Using PBE in VASP 6.6.1, we calculate the volume per atom of 16 crystals of space group R3m one by one until one reaches 21.101 Å³ within 0.700 Å³. The mean atomic mass of each candidate is already known:

```
candidate    mean atomic mass (u)
Si9Ge                       32.54
SrZrO3                      45.37
Ti13Al9Co8                  44.55
Al3Ga2BiAs4                 72.91
In5SbAs4                    99.55
Ge3SnPb4                   145.67
Ga4BAs5                     66.43
GeSnTeS                     87.75
Y2Sc2InN5                   45.26
Co3Sn2SeS                   75.04
Zn4SeS3                     54.58
Zr2Hf3C2N3                  78.40
Co3Cu3Sn2                   75.61
Al4GaAs5                    55.23
TiV2Si2C5                   26.60
Zn4CdTe2S3                  72.53
```

The choice is guided by earlier results for crystals of space group R3m: there, a higher mean atomic mass mostly means a larger volume per atom.

1. Run 1, Ga4BAs5: 22.076 Å³.
2. This is too high, so next is a crystal with a lower mean atomic mass: Al4GaAs5, with 55.23 u. It gives 23.587 Å³.
3. Al4GaAs5 goes against the expected trend and lands further from the target, so more than mean atomic mass matters here. The search continues. Since the value is too high, we pick Y2Sc2InN5, whose mean atomic mass is lower at 45.26 u. The result is 13.100 Å³.
4. A straight line through the last two results puts the target at a mean atomic mass of about 52.87 u. Of the remaining candidates, Zn4SeS3 comes nearest (54.58 u) and gives 21.014 Å³.

Zn4SeS3 meets the target with 21.014 Å³, after four runs.